The question here is which biaxial strain in the (001) plane gives Pb2SO5 (C2/m) a volume per atom of 15.509 Å³, within 0.030 Å³. We calculate the volume per atom with r2SCAN, using VASP. We can only run the calculations at -1, 0, +1 and +2 %.

We start at 0 % and obtain 15.675 Å³. The current value is too high, and stretching a crystal usually gives it more volume. The next setting is therefore -1 %. It returns 15.498 Å³. Since the value is within the tolerance, the search ends. By interpolation between the runs, the value of exactly 15.509 Å³ corresponds to about -0.94 %.